Among 13 crystals of space group I-42d, one with an effective electron mass of 0.25 mₑ is sought. The tolerance is 0.03 mₑ. Calculations use HSE06 in VASP and cover one candidate per run. The following table gives the band gap of the candidates. These values come from earlier calculations.

| candidate | band gap (eV) |
|---|---|
| AlAgS2 | 3.18 |
| MgHgS2 | 2.29 |
| ZnGeP2 | 1.96 |
| ZnPbP2 | 0.57 |
| MgSiP2 | 2.00 |
| BeGeAs2 | 1.32 |
| ZnBeS2 | 4.15 |
| Ga2GeSe | 1.12 |
| ZnSiAs2 | 1.82 |
| GeS2 | 3.82 |
| Ga2SiSe | 1.77 |
| ZnCN2 | 4.86 |
| GaAgTe2 | 1.19 |

Earlier results for crystals of space group I-42d show a trend. Those with a larger band gap mostly have a larger effective electron mass. This guides the choice of candidates.

Run 1: Ga2GeSe. Result: 0.06 mₑ.

The last result is too low. A crystal with a larger band gap is next. This is MgHgS2, with a band gap of 2.29 eV. It gives 0.21 mₑ.

Since the value is too low, AlAgS2 follows. Its band gap of 3.18 eV is larger. The calculation gives 0.24 mₑ.

This crystal is the one sought. The search ends after three runs.